### Search among crystals that contain yttrium by band gap

Which of 13 crystals that contain yttrium has a band gap of 3.037 eV, within 0.200 eV, is determined by calculating the band gap for one candidate at a time with PBEsol in VASP. Listed below is the mean nearest-neighbour distance of every candidate, as known from earlier calculations.

| candidate | structure | mean nearest-neighbour distance (Å) |
|---|---|---|
| YSc2 | R-3m | 3.223 |
| LaY5Al2O12 | Cm | 1.994 |
| YInN2 | P2_1/m | 2.326 |
| LaLuYAlO6 | R3 | 2.054 |
| YTeO | Cmce | 2.458 |
| Y4HfTi3O14 | R-3m | 2.023 |
| Y3Sc2GaN6 | P3m1 | 2.300 |
| NaYGe2O6 | P4/mmm | 2.004 |
| LaYB4C4 | P4/m | 1.769 |
| YTl | CsCl type | 3.233 |
| Y2HSe2I | Pmm2 | 2.539 |
| YScIn2O6 | R3 | 2.112 |
| LaYGa2O6 | P4/mmm | 2.064 |

A trend is known from earlier results for crystals that contain yttrium: a larger mean nearest-neighbour distance mostly goes with a smaller band gap. It is applied here to guide the choice. A value of 0.235 eV is calculated for the first candidate, Y3Sc2GaN6. A smaller mean nearest-neighbour distance is sought because the last value is too low. The candidate LaY5Al2O12 (1.994 Å) is taken and gives 4.313 eV. A linear estimate from the last two results places the target at a mean nearest-neighbour distance near 2.090 Å. The closest remaining candidate is YScIn2O6, at 2.112 Å, which yields 2.702 eV. A straight line through the last two results puts the target at a mean nearest-neighbour distance of about 2.087 Å. Of the remaining candidates, LaYGa2O6 comes nearest (2.064 Å) and gives 2.994 eV. A value of 2.994 eV is obtained for LaYGa2O6, within the tolerance of the target, and the search is ended.